A target volume per atom of 13.17 Å³ for CaO (rock salt), within 0.03 Å³, is approached by varying the biaxial strain in the (110) plane, with each run computed using PBEsol in VASP 6.6.1. No settings other than -3.6, -2.4, -1.2 and 0 % were available for the calculations.

At 0 %, a value of 13.62 Å³ is obtained. The value obtained so far was too high. Since stretching a crystal usually gives it more volume, the search was moved to -1.2 %, where 13.39 Å³ was obtained. Linear estimation based on the last two runs gives a setting of about -2.3 %. The run at -2.4 %, the closest available, results in 13.16 Å³. The target of 13.17 Å³ is thus met within the tolerance, and no further runs were required.